**Locating a target density among crystals of space group C2/m**

Which of the 13 crystals of space group C2/m reaches a density of 17.65 g/cm³, within 0.20 g/cm³? To answer this, LDA calculations in VASP 6.6.1 are run for one candidate at a time.

The table below lists the mean atomic mass, already known, for each candidate.

```
candidate   mean atomic mass (u)
SiGeSn2O8                     39
NiCu5                         63
Lu3In2As5                    113
TaNbAl6                       54
Ni2Pt2W                      138
Sb2S3                         68
Zr2SiGeO8                     34
Sc3Al2InN6                    32
LaYO3                         55
YSc2N3                        37
LiCrO2                        23
Mo6C5                         58
CoNi3Si8                      38
```

Guiding the choice is a trend seen in earlier results for crystals of space group C2/m, where a higher mean atomic mass mostly goes with a higher density.

1. The search opens with Sc3Al2InN6, which gives 5.22 g/cm³.
2. The value lies below the target, so the search turns to a higher mean atomic mass and takes Ni2Pt2W, at 138 u. This gives 17.67 g/cm³.

That value lies close enough to 17.65 g/cm³, and this crystal ends the search after two runs.